To find the strain along [11-20] under uniaxial stress that gives MoN (NiAs type) a density of 9.23 g/cm³ (within 0.01 g/cm³), we ran a series of PBEsol calculations in VASP 6.6.1. Keep in mind that the calculations are available at 0, +1, +2 and +3 % and at no other settings.

We start at 0 %. This gives 9.32 g/cm³.
At this point the result is too high. It is known that stretching a crystal usually lowers its density. Following that, the next run uses +2 %, and the value there is 9.22 g/cm³.
That result is close enough to the target, and the search ends.